At which biaxial strain in the (001) plane does the maximum zone-centre phonon frequency without LO shift of CsF (rock salt) reach 130.09 cm⁻¹, within 1.00 cm⁻¹? I answer this question with PBEsol calculations in VASP. The settings at which I am able to carry out runs are 0, +1.5, +3 and +4.5 %.

My first run is at 0 %. The result is 118.99 cm⁻¹. Since I began at an extreme setting and the value was too low, every remaining candidate lies on one side of it. I therefore move to +3 % and obtain 139.01 cm⁻¹.

A linear estimate based on the last two runs gives about +1.7 %. Since +1.5 % is the nearest setting available, I run it and find 129.93 cm⁻¹. The result is close enough to the target, so I end the search after three runs.